### Which biaxial strain in the (100) plane gives W4SeS7 (Cm) the wanted band gap

To find the biaxial strain in the (100) plane that gives W4SeS7 (Cm) a band gap of 0.89 eV within 0.01 eV, I ran PBE+D3(BJ) calculations in VASP 6.6.1. The available settings for runs are -3.6, -2.4, -1.2 and 0 %, and no others.

Starting at −2.4 % gives 0.92 eV. Too high. One point does not tell which way to move, so the next run is at −3.6 % and gives 0.96 eV.

A linear estimate through the last two runs gives about −1.5 %. −1.2 % is the nearest setting there, with 0.89 eV. This lies within the tolerance of the target, which ends the search.

All runs described above are listed below in the order they were made.

| strain (%) | band gap (eV) |
|---|---|
| −2.4 | 0.92 |
| −3.6 | 0.96 |
| −1.2 | 0.89 |